**Setting the biaxial strain in the (001) plane to reach a chosen mean nearest-neighbour distance in ZrSi2 (Cmcm)**

This section looks at the mean nearest-neighbour distance of ZrSi2 (Cmcm). We look for the biaxial strain in the (001) plane where it equals 2.5720 Å, within 0.0004 Å. All runs use PBEsol in VASP. Only the following settings are possible for the runs: -1, -0.5, 0, +0.5 and +1 %.

At 0 %, the first run gives 2.5676 Å.
The result was too low, so the setting had to change. From physics, stretching a crystal usually moves its atoms apart. This points to +0.5 %, which gave 2.5697 Å.
The last two runs give a linear estimate of about +1.05 %. The nearest available setting is +1 %. It gives 2.5720 Å.
This is within the tolerance, and the search is finished.